This entry tracks a search over biaxial strain in the (11-20) plane for AlPO4 (P3_121). The target is a density of 2.67 g/cm³ within 0.01 g/cm³, and each run uses r2SCAN in GPAW 26.7.0. Only -2.4, -1.6, -0.8 and 0 % are available as settings for the runs.

Run 1, at -2.4 %, comes out at 2.71 g/cm³. With the value too high and the fact that stretching a crystal usually lowers its density, -0.8 % is the next setting to run. It yields 2.64 g/cm³. The target should fall at about -1.49 %, going by a straight line through the last two runs. -1.6 % is the nearest available choice and gives 2.67 g/cm³. This meets the tolerance. Search finished.

The table below collects every run so far, in order of execution.

| strain (%) | density (g/cm³) |
|---|---|
| -2.4 | 2.71 |
| -0.8 | 2.64 |
| -1.6 | 2.67 |